To find the biaxial strain in the (110) plane at which Si3Sn (P-4m2) has a density of 3.53 g/cm³ (within 0.01 g/cm³), calculations were run with PBE using VASP. The settings covered by the runs are -1, 0, +1 and +2 %. No other settings can be checked with this data.

The search starts at -1 %, where the result is 3.57 g/cm³. Because stretching a crystal usually lowers its density, a value that is too high tells us which side to search next. The next setting is +1 %, with a result of 3.49 g/cm³. From a straight line through the last two points, the target lies at about 0.0 %. The run at 0 %, which is closest to that, gives 3.53 g/cm³. This meets the target of 3.53 g/cm³ within the tolerance. The search took three runs in total.